We want to find the pressure at which Al4C3 (R-3m) has a Poisson's ratio of 0.2636, allowing a tolerance of 0.0020. The calculations use PBEsol in Quantum ESPRESSO. Only the settings 0, 4, 8, 12 and 16 GPa were available for the runs.

The initial setting is 0 GPa, and it gives 0.2194. The starting setting was at one end of the range, and the value it produced is too low. This leaves only settings on one side to try. We therefore continue with 8 GPa, which yields 0.2428. Drawing a straight line through the two most recent points gives roughly 15.1 GPa for the target. The closest setting we can use is 16 GPa, and it yields 0.2624. The search is therefore complete after three runs.